Task: among 11 crystals of two elements, identify one whose volume per atom is 10.8 Å³ to within 0.3 Å³. The volume per atom is obtained with BEEF-vdW calculations in VASP, one crystal at a time.

For every candidate the mean atomic mass is known in advance:

```
candidate           mean atomic mass (u)
CoN (zinc blende)                  36.47
InAs (zinc blende)                 94.87
FeSn (CsCl type)                   87.28
MoP (NiAs type)                    63.46
PtS (rock salt)                   113.57
NiN (zinc blende)                  36.35
Ni8W (I4/mmm)                      72.60
Si3N4 (P6_3/m)                     20.04
TiSe (WC type)                     63.42
Mo3N (P6_322)                      75.46
NbN (NiAs type)                    53.46
```

Earlier results for crystals of two elements show that those with a higher mean atomic mass mostly have a larger volume per atom. This guides the choice. We begin with NiN, which gives 10.3 Å³. Since the value falls short of the target, we choose a higher mean atomic mass: NbN (53.46 u), which gives 10.8 Å³. This crystal therefore meets the requirement, which ends the search.